Screening crystals of three elements for a target maximum zone-centre phonon frequency without LO shift

Which of these 14 crystals of three elements has a maximum zone-centre phonon frequency without LO shift of 390.82 cm⁻¹, within 10.00 cm⁻¹? We calculate the maximum zone-centre phonon frequency without LO shift one candidate at a time, using LDA in SIESTA 5.4.2. The table lists the bulk modulus for each candidate, from earlier calculations.

```
candidate         structure  bulk modulus (GPa)
Sc2CN                  R-3m                 196
HfWN2                 P-6m2                 347
TaAgO3     cubic perovskite                 248
MgSnN2                 P3m1                 121
Li2CdSi             Heusler                  59
In2CS                  P3m1                  78
LiBiO3                 R-3c                 117
MgPbSe2                R-3m                  63
GaAlSb2               P-4m2                  56
GaBP2                 P-4m2                 122
MoTeSe                  R3m                  55
PtSnS4                 C2/m                  49
HfMoS4                P-6m2                  60
MgSiAs2               I-42d                  65
```

Earlier results for crystals of three elements show that a higher bulk modulus mostly goes with a higher maximum zone-centre phonon frequency without LO shift. This guides the choice.

The first run is on TaAgO3. It gives 597.93 cm⁻¹. Too high. Next is a crystal with a lower bulk modulus: GaBP2, at 122 GPa. It gives 690.96 cm⁻¹. For GaBP2 the result moved away from the target. The bulk modulus is a rough guide only. We continue. Since the value is too high, PtSnS4 is tried next for its lower bulk modulus of 49 GPa. It gives 338.83 cm⁻¹. A linear estimate puts the target at about 60 GPa in bulk modulus. The nearest candidate left is HfMoS4, with 60 GPa. Result: 431.52 cm⁻¹. Too high, so we look for a lower bulk modulus. MoTeSe has 55 GPa. It gives 322.89 cm⁻¹. The result is below target. We move to a higher bulk modulus and pick Li2CdSi (59 GPa). Result: 391.35 cm⁻¹. This is the crystal in question, and the search is done.